**Finding the strain along [0001] under uniaxial stress that gives Ta2W4Mo (R-3m) the wanted volume per atom**

We looked for the strain along [0001] under uniaxial stress at which the volume per atom of Ta2W4Mo (R-3m) comes to 16.28 Å³, give or take 0.02 Å³. All runs were done with EAM in LAMMPS. We only have calculations at -2.4, -1.2, 0, +1.2 and +2.4 %, so those are the settings to choose from.

Starting at 0 %, we get 16.37 Å³.

The value so far is too high. Since stretching a crystal usually gives it more volume, the next setting to try is -2.4 %, which gives 16.19 Å³.

Going by a straight line through the last two runs, the target should be at about -1.2 %. Running at the nearest setting, -1.2 %, gives 16.28 Å³.

That result is within the tolerance, which ends the search.